**Matching a wanted defect formation energy across vanadium vacancies**

Using UPET 0.3.1 with PET-MAD-S 1.6, the workflow calculates the defect formation energy of 12 vanadium vacancies one by one until it finds a value of 4.1 eV, within 0.1 eV.

For each candidate, the outward shift of the neighbours is known from previous calculations. The values are as follows.

| candidate | crystal structure | defect | mean outward shift of neighbours (Å) |
|---|---|---|---|
| Ta2V | I4/mmm | V vacancy, cell of 26 atoms | -0.1 |
| V | bcc | V vacancy, cell of 31 atoms | -0.1 |
| V2C | CdI2 type | V vacancy, +2.25% biaxial strain in the (0001) plane, cell of 26 atoms | 0.0 |
| TaVC2 | P4/mmm | V vacancy, cell of 31 atoms | 0.0 |
| ZrVSi | P4/nmm | V vacancy, cell of 23 atoms | 0.0 |
| V3Si | Pm-3n | V vacancy, cell of 31 atoms | 0.0 |
| NbVC | P3m1 | V vacancy, cell of 26 atoms | 0.1 |
| NbVC2 | R-3m | V vacancy, cell of 27 atoms | 0.0 |
| TiVC2 | R-3m | V vacancy, cell of 27 atoms | 0.0 |
| V15Ru | Pm-3m | V vacancy (site 1 of 4), cell of 31 atoms | -0.1 |
| V2AlC | P6_3/mmc | V vacancy, cell of 31 atoms | 0.0 |
| TaNbVC3 | P3m1 | V vacancy, cell of 23 atoms | 0.0 |

Since, among vanadium vacancies, the defect formation energy has mostly been higher where the outward shift of the neighbours is larger, the workflow takes this into account when choosing the next candidate.

1. Beginning with the V vacancy in ZrVSi, the workflow obtains a defect formation energy of 2.7 eV.
2. Since the result lies below the target, a crystal with a larger outward shift of the neighbours is taken next: the V vacancy in NbVC, at 0.1 Å, which gives 4.2 eV.

The calculation for the V vacancy in NbVC gives 4.2 eV, which meets the target. In total, two runs were needed.